Which of 10 crystals that contain tantalum has a minimum direct gap of 2.2 eV, within 0.1 eV? The minimum direct gap is calculated for one candidate at a time with PBE0 in VASP 6.6.1. The geometries used here come from an earlier relaxation with PBE. The mean atomic mass is available for all candidates before the search. The list follows.

| candidate | structure | mean atomic mass (u) |
|---|---|---|
| Ca2TaAlO6 | P4/mmm | 38.4 |
| Ba2TaAlO6 | P4/mmm | 57.9 |
| Ta2O5 | C2/m | 63.1 |
| TaPb2AsS6 | C2/m | 86.3 |
| TaSbO5 | I4mm | 54.7 |
| TaAlPb2O6 | P4/mmm | 71.8 |
| KTaO3 | cubic perovskite | 53.6 |
| YTaPb2S6 | C2/m | 87.7 |
| Ta3VO10 | Pm | 53.8 |
| Li2TaNbO6 | R3 | 38.4 |

Among crystals that contain tantalum, those with a higher mean atomic mass mostly have a smaller minimum direct gap. The search uses this as a guide.

Starting with KTaO3 gives 4.8 eV. Above the target. The search turns to YTaPb2S6, whose mean atomic mass is 87.7 u, a higher value. Its result is 2.2 eV. That is close enough to 2.2 eV. This crystal is the one looked for.